Search over biaxial strain in the (001) plane for a target in-plane stress of Ta (bcc)

The biaxial strain in the (001) plane is sought at which the in-plane stress of Ta (bcc) comes to 2.68 GPa, to within 0.30 GPa. Runs use r2SCAN with the unnamed plane-wave code. The entries for this crystal cover -1.5, -0.75, +0.75 and +1.5 % and no other settings.

First run: -0.75 %, giving -1.82 GPa.

The current result is too low, and more stretching needs more tensile stress. The search therefore moves to +1.5 %. This gives 3.31 GPa.

With the target between the values at -0.75 % and +1.5 %, +0.75 % is tried next and gives 1.67 GPa.

Neither +0.75 % nor +1.5 %, two neighbouring settings, gives a result within the tolerance, although the target of 2.68 GPa lies between them. Setting +1.5 % is closer, with 3.31 GPa. The target would be reached at about +1.21 % on a straight line between the two.